Matching a set maximum atomic spin moment across crystals of two elements

This entry searches 14 crystals of two elements for a maximum atomic spin moment of 2.3 μB. A deviation of 0.1 μB is accepted. Each candidate is calculated in turn with PBE in VASP 6.6.1. The structures used here come from an earlier relaxation with PBEsol.

The following table shows the density of states near the Fermi level for each candidate. The values come from earlier calculations.

```
candidate,DOS within 0.2 eV of the Fermi level (states/eV per atom)
CrAs (NiAs type),0.583
NiPd (I4_1/amd),1.539
Fe7Ni (Cmmm),1.098
AlFe3 (Cu3Au type),0.576
NiPt (R-3m),1.403
FeO (rock salt),0.652
Co3Cu2 (C2/m),1.010
AlCo (R-3m),0.873
Fe2O3 (R-3c),0.776
ZrCu (CsCl type),1.358
Ni3Au (R-3m),1.426
VPb3 (Pm-3n),0.820
Co7Ir (P-6m2),0.987
CrNi3 (I4/mmm),0.941
```

The choice of candidate follows a rule for crystals of two elements. In earlier results, a higher density of states near the Fermi level mostly came with a smaller maximum atomic spin moment. The first candidate is Co3Cu2. Its maximum atomic spin moment comes out as 1.6 μB. A result that is too low calls for a lower density of states near the Fermi level. The candidate Fe2O3 has 0.776 states/eV per atom. It yields 0.9 μB. The calculation for Fe2O3 did not bring the target closer. Clearly the density of states near the Fermi level does not decide alone. The search continues. A result that is too low calls for a lower density of states near the Fermi level. The candidate AlFe3 has 0.576 states/eV per atom. It yields 2.3 μB. This result meets the target of 2.3 μB. The search ends with this crystal.